The aim was a Debye temperature of 474.5 K for Si3Ge5 (P-43m), within 6.0 K, by adjusting the share of Si replaced by C. All runs were GFN1-xTB calculations in tblite 0.8.0. Bear in mind that the only settings available for runs are 0, 33.3, 66.7 and 100 %.

A first calculation at 33.3 % came out at 357.9 K. That is below the target. To see which way the value moves, a second run was needed, and at 0 % it gave 357.2 K.

The value moved away from the target, so I went back the other way to 100 % and got 475.8 K. That falls within the tolerance, so no further runs were needed.